We searched for the biaxial strain in its plane that brings the density of states near the Fermi level of TaS2 (single layer) to 0.64 states/eV per atom within 0.01 states/eV per atom, using PW91 in FLEUR. These calculations use structures relaxed with PBE. No setting other than 0, +1, +2 and +4 % can be run.

The run at +2 % comes first and gives 0.57 states/eV per atom. This falls short of the target, but a single run cannot show the direction. At +1 %, the second run yields 0.54 states/eV per atom. A straight line through the last two runs reaches the target near +4.3 %. The nearest available setting, +4 %, gives 0.64 states/eV per atom. The result is within tolerance, which ends the search after three runs.

Every run, listed in the order it was made:

| strain (%) | DOS within 0.2 eV of the Fermi level (states/eV per atom) |
|---|---|
| 2 | 0.57 |
| 1 | 0.54 |
| 4 | 0.64 |